The question was which of 11 crystals that contain gallium reaches a minimum direct gap of 1.39 eV within 0.07 eV, and we answered it by calculating one candidate at a time with TPSS in VASP 6.6.1. Earlier calculations give the mean nearest-neighbour distance of each candidate, listed below.

```
candidate           mean nearest-neighbour distance (Å)
AlGa2N3 (P3m1)                                   1.9257
Ga3InN4 (P3m1)                                   1.9757
Y2GaN3 (Cm)                                      2.1110
YGaN2 (R-3m)                                     2.2671
AlGa5N6 (R3)                                     1.9319
GaAlP2 (P-4m2)                                   2.3743
Al7GaN8 (Pmm2)                                   1.9004
Ga2InN3 (P3m1)                                   1.9824
YScGaN3 (P3m1)                                   2.2576
Al2Ga3InAs6 (P3m1)                               2.4894
AlGaSbP (Pmm2)                                   2.4793
```

In earlier results for crystals that contain gallium, the minimum direct gap was mostly smaller where the mean nearest-neighbour distance was larger. The search uses this as a guide. Starting with Al2Ga3InAs6, we obtain 0.34 eV. Since the result is too low, we chose YScGaN3, whose mean nearest-neighbour distance is smaller at 2.2576 Å, and obtained 1.84 eV. A straight line through the last two results puts the target at a mean nearest-neighbour distance of about 2.3271 Å. Of the remaining candidates, GaAlP2 (2.3743 Å) comes nearest, and it gives 1.77 eV. Since the result is too high, we chose AlGaSbP, whose mean nearest-neighbour distance is larger at 2.4793 Å, and obtained 0.47 eV. Taken together, the results so far and the rule guiding the search place the wanted crystal at a mean nearest-neighbour distance between 2.3743 Å and 2.4793 Å, but none of the remaining untried candidates falls in that range. The closest result was that of GaAlP2, at 1.77 eV, so the search ends here after four runs without a match.